Our task is to find a crystal. It should have an effective electron mass of 0.261 mₑ, within 0.020 mₑ. The candidates are 12 crystals of three elements, and we calculate them one by one with SCAN in VASP. The structures used here were not relaxed with the same method. They were relaxed beforehand with r2SCAN. Earlier calculations give the minimum direct gap of each candidate. The table below lists these values.

| candidate | structure | minimum direct gap (eV) |
|---|---|---|
| Mg2Zn3O5 | Cm | 2.03 |
| Si2SnO6 | C222 | 3.90 |
| RbLiSe | half-Heusler | 2.59 |
| Ca2GeO4 | Pbam | 3.46 |
| CaCO3 | Pnma | 5.44 |
| ZnGa2S4 | I-4 | 2.87 |
| Si2GeO6 | C222 | 5.31 |
| SnSiO4 | P-3m1 | 2.35 |
| Sc5In2N7 | C2/m | 1.29 |
| Al3In5N8 | C2/m | 1.70 |
| SnSiO4 | Ima2 | 3.07 |
| Zn3SeS2 | Cm | 2.22 |

Earlier results for crystals of three elements show a trend. Those with a larger minimum direct gap mostly have a larger effective electron mass. We use this to guide our choice.

1. The search starts at CaCO3. There the effective electron mass is 1.303 mₑ.
2. The result is above what we want. We turn to Al3In5N8, which has a smaller minimum direct gap of 1.70 eV. Its calculation gives 0.166 mₑ.
3. By a straight line through the last two points, the target lies near 2.01 eV in minimum direct gap. Mg2Zn3O5 (2.03 eV) is nearest and gives 0.271 mₑ.

Here we have found the crystal we were looking for. No more candidates need checking.